For Bi2Sb4Te9 (single layer), I need the biaxial strain in its plane that brings the minimum direct gap to 1.216 eV, within 0.008 eV. The runs use HSE06@PBE in GPAW 26.7.0. The geometries come from an earlier PBE relaxation. Only -2, -1, 0, +1 and +2 % can be computed, so I stay with those.

First run, at 0 %: 1.329 eV. The value is too high, and one run gives no direction. Second run at +1 %: 1.283 eV.

A straight line through the last two runs reaches the target at about +2.5 %. The nearest setting available is +2 %, which gives 1.212 eV. That is within the tolerance, so I stop here.